The question here is which of 12 films that contain aluminium has an ionisation energy of 5.54 eV, within 0.04 eV, where the ionisation energy is calculated with HSE06@PBE in GPAW one candidate at a time. The crystal structures used here had been relaxed beforehand with PBEsol. We start from the band gap of each candidate, which earlier calculations provide, as shown in the following table.

| candidate | crystal structure | film | band gap (eV) |
|---|---|---|---|
| AlGaIn2P4(010) | Cm | 8.0 Å | 2.399 |
| AlGaAsP(11-20) | – | 8 Å, As at the surface | 1.734 |
| Al2BP3(100) | I-4m2 | 7.2 Å | 1.020 |
| LaAlH6(11-20) | R-3m | 6.4 Å | 3.451 |
| AlAs(110) | zinc blende | 6.0 Å | 0.877 |
| InAlN2(11-20) | P3m1 | 6.6 Å | 2.175 |
| AlGa2N3(11-20) | P3m1 | 7.9 Å | 3.010 |
| GaAlAs2(010) | Cm | 10.0 Å | 1.966 |
| Al2Ga3AsP4(010) | Cm | 5.8 Å | 1.065 |
| Al2Ga3As5(010) | Cm | 6.0 Å | 0.853 |
| AlP(110) | – | 10 Å, P at the surface | 1.683 |
| AlGaO3(100) | – | 12 Å, Al at the surface | 4.985 |

For films that contain aluminium, earlier results suggest that the band gap and the ionisation energy mostly rise together, so those with a larger band gap tend to have a higher ionisation energy. This guides the choice. The search begins with AlGaAsP(11-20), at 5.64 eV. The target lies below this value. The next crystal should have a smaller band gap, and AlP(110), at 1.683 eV, is chosen. Its result is 6.20 eV. Contrary to the rule of thumb, AlP(110) takes us further from the target, which shows that the band gap alone does not decide the outcome. We carry on from here. Because the result is too high, we choose AlAs(110) next, whose band gap of 0.877 eV is smaller. Its value is 5.75 eV. Because the result is too high, we choose Al2Ga3As5(010) next, whose band gap of 0.853 eV is smaller. Its value is 5.53 eV. Since the result agrees with the target value, 5.54 eV, within the tolerance, this is the crystal we wanted.